I wanted to know at which pressure the density of LiI (rock salt) reaches 4.602 g/cm³, within 0.030 g/cm³. I answered this with calculations using PET-OMAD-S in UPET. The answer has to come from runs at 0, 0.5, 1 and 2 GPa, as I cannot run at any other setting.

The first run, at 2 GPa, gives 4.675 g/cm³. So far the value is too high. Since pressure raises the density, I moved to 0.5 GPa, which gives 4.426 g/cm³. With the target between the values at 0.5 GPa and 2 GPa, I chose 1 GPa for the next run. It gives 4.513 g/cm³. No available setting meets the target. The results for the neighbouring settings 1 GPa and 2 GPa enclose 4.602 g/cm³, yet both fall outside the tolerance. I list 2 GPa as the closest, with 4.675 g/cm³, and linear interpolation between the two gives about 1.55 GPa.

The table below lists all runs described above, in the order in which I made them.

```json
[
  {"pressure (GPa)": 2, "density (g/cm³)": 4.675},
  {"pressure (GPa)": 0.5, "density (g/cm³)": 4.426},
  {"pressure (GPa)": 1, "density (g/cm³)": 4.513}
]
```